Choice of biaxial strain in the (001) plane for a target volume per atom in Ba2Tl2CuO6 (Cmce)

This entry determines, by PBE calculations in Quantum ESPRESSO, the biaxial strain in the (001) plane at which Ba2Tl2CuO6 (Cmce) attains a volume per atom of 16.35 Å³ within 0.02 Å³. Only the settings -2.4, -1.6, -0.8 and 0 % are open to calculation.

The run at −0.8 % comes first and gives 16.52 Å³. Because stretching a crystal usually gives it more volume, a value that is too high tells me which side to search. I choose −1.6 % and obtain 16.36 Å³. This meets the target of 16.35 Å³ within the tolerance, so no further run is needed.